## Which biaxial strain in the (0001) plane gives NbMoCN (P3m1) the volume per atom we want?

Using PET-MAD-S 1.6 in UPET 0.3.1, we search for the biaxial strain in the (0001) plane at which the volume per atom of NbMoCN (P3m1) equals 10.70 Å³ within 0.03 Å³. You can only run the calculation at the following settings: -2.4, -1.2, 0, +1.2 and +2.4 %.

At 0 %, the first calculation gives 10.87 Å³. At this point the result is too high, and stretching a crystal usually gives it more volume. The search therefore continues with -1.2 %, which yields 10.71 Å³. This is within the tolerance, so the search ends here.